Finding the pressure for a target elastic constant C33 in PtSn (NiAs type)

We look for the pressure that brings the elastic constant C33 of PtSn (NiAs type) to 306.35 GPa (tolerance 2.00 GPa), calculating with PBEsol in VASP. The calculations can be run at 0, 2, 4 and 6 GPa and at no other settings.

A first run at 6 GPa yields 354.12 GPa. 4 GPa is tried next and gives 338.12 GPa. It was the only direction left, because the first run used an extreme setting and its value was too high. From a linear estimate the target lies at about 0.0 GPa. Running at the nearest setting, 0 GPa, yields 306.62 GPa. This matches the target of 306.35 GPa within tolerance. The search stops after three runs.